### A search among films with (100) faces for a crystal with a given work function

This search looks among 13 films with (100) faces for one whose work function is 2.79 eV within 0.06 eV, calculating candidates one by one with PBEsol in SIESTA 5.4.2. The table below gives the mean nearest-neighbour distance of each candidate, taken from earlier calculations.

```
candidate	crystal structure	film	mean nearest-neighbour distance (Å)
TaWMo(100)	Fmm2	8.0 Å	2.608
ZnCu2(100)	I4/mmm	3.9 Å	2.488
Zr2Pd(100)	I4/mmm	8.3 Å	2.797
LiLaBi2(100)	P4/nmm	6.8 Å	2.975
Pt2SiSn(100)	Pmn2_1	7.2 Å	2.448
CaIn(100)	I4/mmm	3.6 Å	3.073
Cr3SbP2(100)	–	8 Å, Sb at the surface	2.355
CaNi2Si2(100)	I4/mmm	5.9 Å	2.380
NbMo(100)	P2/m	6.5 Å	2.624
Ni2Cu3(100)	C2/m	3.6 Å	2.372
Hf2In5(100)	P4/mbm	15.3 Å	2.975
Li4NiPdAs4(100)	C2/m	18.9 Å	2.527
SrCdSi3(100)	I4mm	7.0 Å	2.652
```

Previous results for films with (100) faces suggest that their work function mostly falls as the mean nearest-neighbour distance rises, being smaller where the mean nearest-neighbour distance is larger. This relation guided which candidates were tried.

The search starts with NbMo(100), for which the work function is 3.39 eV. With the result too high, the search moves to LiLaBi2(100), whose mean nearest-neighbour distance of 2.975 Å is larger, and obtains 2.83 eV. Its value matches the target of 2.79 eV within the tolerance, so this crystal is the one the search was looking for.